# Crystals of space group C2/m screened for density

This section searches 12 crystals of space group C2/m for a density of 15.0 g/cm³, within 0.4 g/cm³. Calculations are done individually with VASP 6.6.1, using PBEsol. The table below gives the mean atomic mass for each candidate.

| candidate | mean atomic mass (u) |
|---|---|
| Pt2WSnS8 | 79.10 |
| LiAsSe2 | 59.95 |
| NiRu | 79.88 |
| Sr3Zn6Sb2As4 | 79.89 |
| TiGe3O8 | 32.81 |
| InCu3Rh2O6 | 50.61 |
| NaCo2AgO4 | 39.09 |
| CsCrCl3 | 58.25 |
| Ni2Ir3 | 138.81 |
| ZrHfSi4 | 63.68 |
| Ta4WC5 | 96.77 |
| ZrNbO4 | 41.35 |

Earlier results for crystals of space group C2/m show that those with a higher mean atomic mass mostly have a higher density. This guides the choice of candidates.

1. The first candidate is Ni2Ir3. Its density comes out as 18.1 g/cm³.
2. Since the value is above the target, Ta4WC5 is chosen next for its lower mean atomic mass of 96.77 u. It yields 14.8 g/cm³.

With this result the target of 15.0 g/cm³ is met. This is the crystal sought.